For NaAuTe4 (P2/c), we need the pressure at which its density comes to 7.72 g/cm³ within 0.09 g/cm³. We find it with PBE runs in VASP. The available settings are 0, 2, 4 and 8 GPa, and runs are limited to these.

The first run, at 4 GPa, gives 7.05 g/cm³. Next comes 8 GPa, chosen because pressure raises the density and the value so far is too low. This run gives 7.69 g/cm³. That is close enough to the target of 7.72 g/cm³, and the search stops here.